Finding a target minimum direct gap among crystals that contain indium

We search 12 crystals that contain indium for a minimum direct gap of 1.457 eV, within 0.080 eV, running PBE0 in VASP 6.6.1 on a single candidate at each step. The crystal structures come from a prior relaxation with PBE.

The following table gives the mean atomic mass of the candidates, known before the search.

```
candidate,structure,mean atomic mass (u)
In2S3,R-3c,65
AlGaInN3,P3m1,42
InAs,wurtzite,95
InF3,ReO3 type,43
ScInS3,P6_3/mmc,51
AlIn5As4P2,Pm,80
Al2InBN4,Pmm2,29
In8Te6SeS,Cmm2,112
In4Te2SeS,Pm,103
NaInGeS4,P6_3,48
AlInB2N4,Pm,27
ScAl2InN4,Pmm2,34
```

Earlier results for crystals that contain indium show that those with a higher mean atomic mass mostly have a smaller minimum direct gap. This guides the choice of the next candidate. The first candidate is ScAl2InN4, with a minimum direct gap of 3.016 eV. This is too high, so the next candidate has a higher mean atomic mass: In2S3, at 65 u. It gives 2.072 eV. Joining the last two results by a straight line gives a mean atomic mass of roughly 85 u. We take AlIn5As4P2 (80 u), the nearest candidate left, and obtain 1.481 eV. This crystal matches the target of 1.457 eV, so no further candidate is needed.